The question addressed here is what biaxial strain in the (0001) plane gives GaInSbP (P3m1) a strain normal to the plane of 0.968 %, to within 0.100 %. Each step is a calculation with PET-OMAD-S, carried out in UPET. The available settings are limited to -1.6, -0.8, +0.8 and +1.6 %.

The search begins at +0.8 %, which yields -0.464 %. The current value is too low, and a crystal that is stretched in a plane usually gets thinner across it. The search therefore continued with -1.6 %, which produced 1.037 %. As this is close enough to the target of 0.968 %, no further runs were needed. By interpolation, the value of exactly 0.968 % corresponds to roughly -1.490 %.